Runs with PBE+D3(BJ) in the unnamed code are used to find the biaxial strain in the plane normal to [001] at which the minimum direct gap of MoS2 (P6_3/mmc) equals 1.77 eV within 0.02 eV. Calculations are available only at the following settings: -3, -2.4, -1.8, -1.2, -0.6 and 0 %.

At -3 %, the result is 2.04 eV.

Starting at an extreme setting gave a value above the target. The remaining candidates therefore all lie on one side, and -1.2 % is tried next. The result is 1.84 eV.

From the last two runs, a linear estimate gives about -0.57 %. The closest available setting, -0.6 %, yields 1.77 eV.

The search is complete, since the result now meets the target of 1.77 eV within the tolerance. It used three runs.